Among 11 point defects in crystals that contain nitrogen, we are looking for a change in volume per atom of 3.309 %, within 0.100 %, calculating one candidate after another with GFN1-xTB in tblite 0.8.0.

Earlier calculations already give the distance to the site's neighbours of each candidate, listed below.

```
candidate,crystal structure,defect,mean distance to neighbours (Å)
TiVCN,R3m,"Hf-doped, cell of 28 atoms",2.19
TiN,rock salt,"Zr-doped, cell of 32 atoms",2.15
B4AsPN2,P1,12.5% C,1.55
Ti5C2N3,I4/mmm,20% Hf,2.18
Ti2N,I4_1/amd,"B-doped, cell of 30 atoms",2.17
Ti4CN3,Pm-3m,25% Nb,2.06
B2PN,P3m1,"Te-doped, cell of 48 atoms",2.14
V2CN,P4/mmm,25% B,2.08
V3CN2,P-3m1,"O-doped, cell of 24 atoms",2.07
GaInN2,P-4m2,"Ge-doped, −2% biaxial strain in the (001) plane, cell of 32 atoms",1.93
ScTi3N4,Cmmm,12.5% C,2.12
```

Previous calculations on point defects in crystals that contain nitrogen show a pattern: where the distance to the site's neighbours is larger, the change in volume per atom is mostly larger as well. This steers our choice.

Starting with O-doped V3CN2, we get a change in volume per atom of 0.052 %. Too low. Going to a larger distance to the site's neighbours, we tried Ti5C2N3 with 20% Hf (2.18 Å) and got 3.262 %. So this is the crystal we were looking for, and the search ends after two runs.